## Volume per atom of SiC (P3m1) as a function of pressure

This section searches for the pressure that gives SiC (P3m1) a volume per atom of 10.20 Å³, with a tolerance of 0.02 Å³. All runs use Vashishta, as implemented in LAMMPS. Calculations are available only at 0, 2.5, 5 and 7.5 GPa.

The first run, at 0 GPa, gives 10.32 Å³. The value so far is too high. Since pressure lowers the volume per atom, the next setting is 5 GPa, which gives 10.10 Å³. From a linear estimate through the last two points, the target lies at about 2.7 GPa. The run at the nearest available setting, 2.5 GPa, gives 10.21 Å³. This run is within the tolerance, and the search concludes after three runs.